For Mg3ZnO4 (R-3m), the goal is a minimum direct gap of 3.453 eV within 0.020 eV, and the pressure that gives it is sought through PBEsol calculations in Quantum ESPRESSO 7.5. The available settings were limited to 0, 3, 6 and 9 GPa.

The search begins at 0 GPa, with a result of 3.325 eV.

A value below the target came from the very first run, which used an extreme setting. Only the settings on the opposite side are left, and 3 GPa is tried next, giving 3.448 eV.

This is within the tolerance, and the search ends after two runs.